Finding the pressure at which FeSi (P2_13) reaches a target shortest interatomic distance

The aim of this numerical experiment is to find the pressure at which the shortest interatomic distance of FeSi (P2_13) reaches 2.248 Å, within 0.002 Å, using r2SCAN calculations in the unnamed code. Only the settings 0, 1.8, 4.2, 9, 30 and 45 GPa are admissible in the runs, which means that the search proceeds over these values alone.

At 9 GPa, the starting point of the search, the result is 2.238 Å.

As the current result is too low and pressure usually brings the atoms closer together, the search continues on the side this indicates, with 4.2 GPa. That run gives 2.248 Å. That is close enough to the target, so the search stops at this point, having taken two runs.